At which pressure does the maximum atomic spin moment of La2MoN2O2 (P-6m2) reach 0.89 μB, within 0.01 μB? We answer this with PBE calculations in VASP. Only the settings 0, 2.5, 5 and 10 GPa are available for runs.

The first run, at 2.5 GPa, gives 0.93 μB.

We are too high, and a single run says nothing about the direction. So we also run at 5 GPa, which gives 0.89 μB. That is close enough to 0.89 μB, so we stop.